Calculations with LDA in the unnamed code are used to find, among 12 crystals that contain tin, a crystal with a density of 5.22 g/cm³, within 0.30 g/cm³. The candidates are treated one at a time. For all candidates, the mean atomic mass is known in advance and is given below.

```
candidate           mean atomic mass (u)
Si3Ge2Sn2C3 (R3m)                   50.3
TlCuSnN2 (P-4m2)                    82.9
CoAuSn8 (C222)                     120.6
NiAuSn8 (C222)                     120.5
ZrSiGe4Sn2 (Pm)                     80.9
GeSn (zinc blende)                  95.7
MoSn2 (P6_222)                     111.1
WSn2 (P6_222)                      140.4
Sr5CaGeSnO2 (Amm2)                  70.2
NiSn (CsCl type)                    88.7
Au5Sn (R32)                        183.9
MgSnO2 (Imma)                       43.8
```

For crystals that contain tin, previous results suggest that the mean atomic mass and the density tend to rise together: those with a higher mean atomic mass mostly have a higher density. This serves as a guide in the present search.

1. As the first candidate, MoSn2 is calculated, yielding a density of 9.86 g/cm³.
2. Since the result exceeds the target, the next candidate is chosen with a lower mean atomic mass. This is Si3Ge2Sn2C3, with a mean atomic mass of 50.3 u, and its calculation yields 5.33 g/cm³.

The result matches the target of 5.22 g/cm³ within the tolerance, so this crystal is identified as the one sought.